The aim was to find the biaxial strain in the (001) plane that brings the strain normal to the plane of Al4Co2WMo (Pmm2) to -1.012 %, within 0.100 %. The calculations used PET-OMat-S in UPET 0.3.1. Runs can be performed at -1, -0.5, +0.5 and +1 %, and at no other setting.

A first calculation at +0.5 % yielded -0.528 %.
So far the result is too high. It is known that a crystal that is stretched in a plane usually gets thinner across it. The search therefore moves to +1 %. There the value is -1.030 %.
This lies within the tolerance of the target value. No further runs are needed.